**The maximum atomic spin moment across crystals of three elements: a search for one value**

Our goal is a maximum atomic spin moment of 3.279 μB, within 0.070 μB, among 9 crystals of three elements. We compute the maximum atomic spin moment of one candidate after another with PBEsol in Quantum ESPRESSO 7.5. Earlier calculations give the volume per atom of each candidate:

```
candidate  structure  volume per atom (Å³)
Mn2SeO         P-4m2                15.699
NbFeO4          Cmmm                11.037
FeCo2Sn      Heusler                12.862
FeNi2Pt         R-3m                12.075
CoNi2Cu         P3m1                10.619
VAlO3            R32                 9.215
Co2NiRu         P3m1                11.257
V2MoO6      P4_2/mnm                 9.942
CrAuS2          R-3m                18.279
```

Among crystals of three elements, a larger volume per atom mostly goes with a larger maximum atomic spin moment, according to earlier results. This guides our next pick. For FeNi2Pt, our first candidate, the maximum atomic spin moment is 2.713 μB. The value is too low. Next comes FeCo2Sn, whose volume per atom of 12.862 Å³ is larger, and it gives 2.920 μB. Too low. A larger volume per atom should help, so we try Mn2SeO (15.699 Å³) and get 3.250 μB. This crystal meets the requirement, and we end the search.